## Screening crystals that contain tantalum for a target minimum direct gap

Among 17 crystals that contain tantalum, we search for one with a minimum direct gap of 1.4 eV, within 0.1 eV. Candidates are calculated one at a time with PBE in CP2K.

Earlier calculations provide the formation energies below for the candidates.

| candidate | structure | formation energy (eV/atom) |
|---|---|---|
| TaBiP4O10 | Pc | -1.6607 |
| LiTaO3 | P4/mbm | -2.7247 |
| Na2TaSbO6 | R-3 | -2.0120 |
| LaTaO4 | P2/c | -3.2683 |
| TaVO5 | I4mm | -2.4184 |
| YTi2TaO8 | I-4m2 | -3.0362 |
| TaInC2 | P6_3mc | 0.4569 |
| Li5TaSe5 | C2/m | -1.0083 |
| LiTaNbHO6 | R3 | -2.2528 |
| Rb3Ta2NbO9 | P-3m1 | -2.5502 |
| Sr2TaBiO6 | I4/m | -2.5488 |
| TaSbO5 | P2/m | -1.8410 |
| TaPb2BiO6 | R-3 | -1.7691 |
| YTaO4 | Cmmm | -3.1795 |
| Sc2TaNbO8 | C2 | -3.1175 |
| Ta2NbPO10 | Pm | -2.4070 |
| TaPb2AsS6 | C2/m | -0.4565 |

For crystals that contain tantalum, earlier results show that a higher formation energy mostly goes with a smaller minimum direct gap, and the choice of candidates follows this. First, TaPb2AsS6 is calculated: 0.6 eV. The value is below the target. A candidate with a lower formation energy, Li5TaSe5 at -1.0083 eV/atom, gives 0.6 eV. Too low, so we move to a lower formation energy: TaBiP4O10, with -1.6607 eV/atom, gives 1.4 eV. This is within tolerance of the target, 1.4 eV, so this crystal is the one sought. The search took three runs.